We search for the biaxial strain in the (100) plane that brings the density of states near the Fermi level of Ti6AlInC2 (Pmma) to 0.695 states/eV per atom within 0.004 states/eV per atom, using PBEsol in GPAW. Runs are available at -1.5, 0, +1.5 and +3 % and at no other setting.

The first run, at 0 %, gives 0.667 states/eV per atom. The result is too low. One point does not fix the direction, so we test -1.5 %, which yields 0.648 states/eV per atom. The value moves away from the target, so the next run lies on the other side, at +1.5 %, and yields 0.696 states/eV per atom. The result lies within the tolerance, which ends the search after three runs. An interpolation between the runs places exactly 0.695 states/eV per atom at about +1.45 %.